Finding the strain along [111] under uniaxial stress that gives AlSb (zinc blende) a chosen minimum direct gap

For AlSb (zinc blende), the minimum direct gap depends on the strain along [111] under uniaxial stress. The search seeks a minimum direct gap of 2.256 eV, within 0.010 eV. The calculations use GPAW with HSE06@PBE. The crystal structures had been relaxed with PBEsol before these calculations. Calculations are available only at 0, +0.75, +1.5 and +2.25 %.

The first run, at +2.25 %, gives 2.023 eV. A result that is too low at an extreme setting leaves settings on one side only. The search therefore continued with +1.5 %. This run gave 2.109 eV. By a linear estimate, the target lies at about +0.22 %. The run is made at 0 %, the nearest possible setting. It yields 2.253 eV. The value is within the tolerance of the target, so the search stopped.

The runs are collected in the table below. They are listed in the order in which they were carried out.

| strain (%) | minimum direct gap (eV) |
|---|---|
| 2.25 | 2.023 |
| 1.5 | 2.109 |
| 0 | 2.253 |